Search over strain along [100] under uniaxial stress for the density of MnFeCoNi (Pmmm)

For MnFeCoNi (Pmmm), the strain along [100] under uniaxial stress is sought at which the density equals 9.12 g/cm³ to within 0.01 g/cm³. The runs are done with PBEsol in VASP. The available settings are limited to -2, -1, 0, +1 and +2 %.

The run at 0 % comes first and gives 9.15 g/cm³. So far the value was too high. The next setting, +2 %, lies on the side indicated by the fact that stretching a crystal usually lowers its density. Its result was 9.09 g/cm³. A straight line through the last two runs reaches the target at about +1.0 %. The nearest available setting, +1 %, gives 9.12 g/cm³. This lies within the tolerance of the target, so the search ends.